This section describes a search for the strain along [11-20] under uniaxial stress that brings the volume per atom of ZrHfN2 (P-3m1) to 11.337 Å³, with a tolerance of 0.010 Å³. All runs use LDA in VASP 6.6.1. The available settings are limited to -1.5, -0.75, 0, +0.75 and +1.5 %, and no runs are possible at other values.

Starting at +1.5 %, the first result is 11.464 Å³.
The next setting is +0.75 %, since the value so far is too high and stretching a crystal usually gives it more volume. The run with +0.75 % returns 11.416 Å³.
A linear estimate places the target at about −0.48 %. Since −0.75 % is the nearest setting available, the next run is made there, with a result of 11.319 Å³.
Since the results at −0.75 % and +0.75 % bracket the target, a run at 0 % is carried out next and yields 11.367 Å³.
The target of 11.337 Å³ is bracketed by the results for −0.75 % and 0 %, two adjacent settings, and no further setting can be tried. Since neither result is within the tolerance, the search is ended without a match. The closest result, 11.319 Å³, belongs to −0.75 %. Interpolating linearly gives about −0.47 % for the target.